At which strain along [1-100] under uniaxial stress does the volume per atom of Si3C (R3m) come to 14.28 Å³? The tolerance is 0.02 Å³. To answer this, I ran MACE-MPA-0 calculations in MACE 0.3.16. The set of possible settings is -4.5, -3, -1.5 and 0 %, and no others can be run.

The first calculation is at -1.5 %. The result is 14.55 Å³.

So far the result is too high. Since stretching a crystal usually gives it more volume, the next setting should be -4.5 %. The run with -4.5 % gives 14.28 Å³.

This value is close enough to 14.28 Å³. No further runs are needed.